## Finding the pressure at which AlCuAg2 (P4/mmm) reaches a target Fermi velocity

To locate the pressure at which AlCuAg2 (P4/mmm) attains a Fermi velocity of 11.37 ×10⁵ m/s within 0.02 ×10⁵ m/s, we performed PBEsol calculations in SIESTA at several settings. The setup permits computations at 0, 4, 8 and 16 GPa, and no further settings are included in the series.

We begin at 0 GPa, where the calculation yields 11.04 ×10⁵ m/s. With the first run placed at the outermost setting and its result below the target, every remaining candidate lies on one side. The next step is 4 GPa, and it gives 11.22 ×10⁵ m/s. From a straight line through the last two points, the target should lie at about 7.3 GPa. The closest setting that can be used is 8 GPa, which yields 11.28 ×10⁵ m/s. Fitting a straight line to the last two results suggests a setting of about 14.0 GPa. The run at 16 GPa, which is closest to this estimate, gives 11.38 ×10⁵ m/s. With 11.38 ×10⁵ m/s at 16 GPa, the target of 11.37 ×10⁵ m/s is met, and the search ends after four runs.

All calculations made in the course of this search appear in the table below, in the order in which they were run.

```
pressure (GPa)  mean Fermi velocity (×10⁵ m/s)
0                                        11.04
4                                        11.22
8                                        11.28
16                                       11.38
```